To find the pressure at which MgSe (wurtzite) attains a lattice parameter a of 4.15 Å, within 0.01 Å, we performed a series of PET-OMat-S calculations with UPET. Since runs are possible only at 0, 1.5, 3, 4.5 and 6 GPa, the answer is restricted to these values.

We began at 0 GPa, where the calculation yields 4.26 Å. It is known that pressure usually shortens the lattice parameters. As the current result was too high, this pointed to 3 GPa as the next setting, and the run there gave 4.18 Å. Drawing a straight line through the last two points suggests that the target is reached at roughly 4.1 GPa. At the nearest available setting, 4.5 GPa, the calculation yields 4.15 Å. This value lies within the tolerance, so the search was complete after three runs.